# A search for a given band gap among crystals that contain germanium

In this exercise, the band gap of 13 crystals that contain germanium is calculated one at a time with PBEsol in the unnamed code until one comes within 0.02 eV of 0.20 eV.

From earlier calculations, the mean nearest-neighbour distance is already known for each candidate:

| candidate | structure | mean nearest-neighbour distance (Å) |
|---|---|---|
| VSiGe | P4/nmm | 2.58 |
| Si7Ge | R3m | 2.36 |
| Si5Ge6Sn | Pm | 2.41 |
| Ge9Sn | R3m | 2.47 |
| SrIrGe3 | I4mm | 2.60 |
| GeSnO4 | Pmmm | 1.95 |
| ThGeSe | I4/mmm | 2.94 |
| Ni2Pd2SiGe | P-6m2 | 2.44 |
| Si7Ge | Amm2 | 2.36 |
| Zr2Hf4Ni3Pt3Ge6 | Pmm2 | 2.57 |
| Si2Ge3Sn | I-4m2 | 2.45 |
| GePbTeS | Pmm2 | 2.81 |
| AlGa3GeSb2Te | Cm | 2.53 |

To pick the next candidate, we use a trend seen in earlier results for crystals that contain germanium: a larger mean nearest-neighbour distance mostly comes with a smaller band gap.

First, ThGeSe is calculated, giving 0.00 eV. The result is too low, so the search moves to a smaller mean nearest-neighbour distance. For SrIrGe3, with 2.60 Å, the value is 0.00 eV. Too low. A smaller mean nearest-neighbour distance is needed, so Si5Ge6Sn (2.41 Å) is next, giving 0.20 eV. Since the result lies within the tolerance, the search is over and this crystal is the one sought.